Search among 10 crystals of space group C2/m for a formation energy of -1.31 eV/atom within 0.06 eV/atom, calculating one candidate at a time with PBE in SIESTA. Each candidate with its known mean atomic mass:

| candidate | mean atomic mass (u) |
|---|---|
| CoRhIr2 | 136.6 |
| ZrTiW2C4 | 69.4 |
| NaLiCO3 | 15.0 |
| ZrTaCo4Si4 | 62.0 |
| Zr7HfC8 | 57.1 |
| Al4Ir3 | 97.8 |
| Ti5TaC6 | 41.0 |
| ScInN2 | 46.9 |
| HfTi3N4 | 47.3 |
| Y3Sc4N7 | 38.9 |

For crystals of space group C2/m, earlier results link a higher mean atomic mass mostly to a higher formation energy, which guides the next choice.

First candidate: ZrTiW2C4, formation energy -0.49 eV/atom. To bring the result down, Y3Sc4N7 was tried, having a lower mean atomic mass of 38.9 u. It gives -2.05 eV/atom. Linear estimate from the last two results: mean atomic mass about 53.4 u. Closest remaining is Zr7HfC8, at 57.1 u, giving -0.97 eV/atom. By a straight line through the last two points, the target lies near 51.4 u in mean atomic mass. HfTi3N4 (47.3 u) is nearest and gives -1.92 eV/atom. For the wanted crystal, the search rule and the results so far give a mean atomic mass between 47.3 u and 57.1 u. All untried candidates lie outside this range, so the search ends without a match. Zr7HfC8 came closest, at -0.97 eV/atom.